# Reaching a target mean nearest-neighbour distance in Mo2SeS3 (single layer) by varying the biaxial strain in its plane

Which biaxial strain in its plane gives Mo2SeS3 (single layer) a mean nearest-neighbour distance of 2.4299 Å, within 0.0008 Å? We find out by calculation with PET-MAD-S 1.6 in UPET. Only the settings -1, -0.5, 0, +0.5 and +1 % are open to us.

At 0 %, the first run yields 2.4259 Å. At this point the value is too low. A known fact helps here: stretching a crystal usually moves its atoms apart. It points the search toward +1 %. The value for +1 % is 2.4343 Å.

Draw a straight line through the last two results. It meets the target near +0.48 %. We run the nearest setting, +0.5 %, and get 2.4301 Å. This falls within the tolerance. No further runs are needed.

The runs above are summarized in the table below. They appear in the order in which they were made.

```
strain (%)  mean nearest-neighbour distance (Å)
0                                        2.4259
1                                        2.4343
0.5                                      2.4301
```